Of 11 crystals that contain hafnium, which reaches a band gap of 2.48 eV, within 0.20 eV? Calculations with PBEsol in CP2K 2026.2 answer this, one candidate at a time. The structures used here were relaxed with r2SCAN in advance. For all candidates the mean atomic mass is known and listed below.

| candidate | mean atomic mass (u) |
|---|---|
| ZrHf3O8 (Amm2) | 63 |
| ZrHf2CN2 (Imm2) | 81 |
| HfSi3O8 (C222) | 33 |
| ZrHf4N5 (I4/m) | 88 |
| Hf3N2O3 (Cmcm) | 76 |
| HfSiGeSnO8 (Cmmm) | 44 |
| ZrHfSi2O8 (Pm) | 38 |
| ZrHfTi2N4 (P4/mmm) | 53 |
| HfSi3O8 (P3m1) | 33 |
| Hf3TaSiGe (Ama2) | 136 |
| HfSn3Se8 (I-42m) | 97 |

Among crystals that contain hafnium, those with a higher mean atomic mass have mostly had a smaller band gap in earlier results, and the search uses this.

1. The search starts with Hf3N2O3, which gives 3.34 eV.
2. The value lies above the target, so ZrHf4N5 is chosen for its higher mean atomic mass, 88 u. It yields 0.00 eV.
3. Following a linear estimate, the target should lie at a mean atomic mass of about 79 u. No remaining crystal is closer to this than ZrHf2CN2, at 81 u. Its result is 0.00 eV.

The search ended without a match. From the results and the search rule, the wanted crystal should have a mean atomic mass between 76 u and 81 u, but no untried candidate falls in that range. The closest result was that of Hf3N2O3, at 3.34 eV.